The task is to find the biaxial strain in its plane at which GeTe (single layer) has a film height of 2.949 Å, to within 0.010 Å. I use PBEsol in VASP 6.6.1 for the runs. Calculations can be run at -3, -1.5, 0, +1.5 and +3 %, but not at values in between or beyond these.

At 0 %, the first calculation yields 3.042 Å.

That is too high, and one run does not tell me which way to go, so I make a second run at -1.5 %. It gives 3.090 Å.

A linear estimate from the last two runs puts the target near +2.9 %, so I run at +3 %, the closest setting available. It gives 2.945 Å.

So the answer is +3 %, with 2.945 Å, found in three runs.

All runs described so far are summarized below, listed in the order they were made.

| strain (%) | height (Å) |
|---|---|
| 0 | 3.042 |
| -1.5 | 3.090 |
| 3 | 2.945 |